This study addressed the biaxial strain in the (001) plane required for a density of 10.58 g/cm³ in AuSn2Pb2 (Ccc2), within 0.01 g/cm³. The density was calculated with PBEsol using VASP 6.6.1. Only the settings -1, 0, +1 and +2 % were available for the calculations.

A first calculation was performed at +2 % and yielded 10.45 g/cm³. The next step followed from the fact that stretching a crystal usually lowers its density. Given that the value so far was too low, +1 % was evaluated and produced 10.52 g/cm³. A straight line through the last two runs reached the target at about +0.1 %. The nearest available setting, 0 %, gave 10.58 g/cm³. The result was accordingly accepted as matching the target of 10.58 g/cm³, and the search was stopped.